This work finds, by PET-OMat-S+D3(BJ) calculations with UPET, the biaxial strain in the (0001) plane for which the density of Bi2Te2Se (R-3m) equals 8.03 g/cm³ to within 0.01 g/cm³. Runs are available at -3, -2, -1 and 0 % and at no intermediate values.

The first run, at 0 %, gives 7.90 g/cm³. Because stretching a crystal usually lowers its density, a result that is too low points to −2 % as the next setting. This run gives 7.98 g/cm³. From a straight line through the two latest results, the target lies near −3.2 %. We use −3 %, the closest setting, and obtain 8.04 g/cm³. The result agrees with the target of 8.03 g/cm³ within the tolerance, and the search is complete.

All runs described above are listed below in the order in which they were performed.

```
strain (%)  density (g/cm³)
0                      7.90
−2                     7.98
−3                     8.04
```